Search among films with (010) faces for a target band gap

Among 9 films with (010) faces, we looked for a band gap of 1.508 eV to within 0.100 eV, calculating one candidate at a time with r2SCAN in VASP 6.6.1. From earlier calculations we had the following values of mean nearest-neighbour distance for the candidates.

| candidate | crystal structure | film | mean nearest-neighbour distance (Å) |
|---|---|---|---|
| LuScAlN3(010) | Imm2 | 4.5 Å | 2.104 |
| Ga3As2P(010) | Imm2 | 17.8 Å | 2.387 |
| Al3AsPN(010) | Imm2 | 5.5 Å | 2.115 |
| Rb2Pd3Se4(010) | Fddd | 8.3 Å | 2.659 |
| Hf4NbC3N2(010) | Imm2 | 6.8 Å | 2.201 |
| HfTiS4(010) | Pc | 6.2 Å | 2.349 |
| Al2PN(010) | Cm | 5.2 Å | 1.951 |
| PbSO3(010) | P2_1/m | 10.8 Å | 1.717 |
| Y2Si2O7(010) | P2_1/c | 10.8 Å | 1.731 |

We used a trend from earlier results for films with (010) faces: those with a larger mean nearest-neighbour distance mostly have a smaller band gap. A first calculation for Ga3As2P(010) gave 1.206 eV. The result fell short of the target, so we went to HfTiS4(010), whose mean nearest-neighbour distance of 2.349 Å is smaller. It gave 1.522 eV. That matched the target of 1.508 eV, and no further crystals were checked.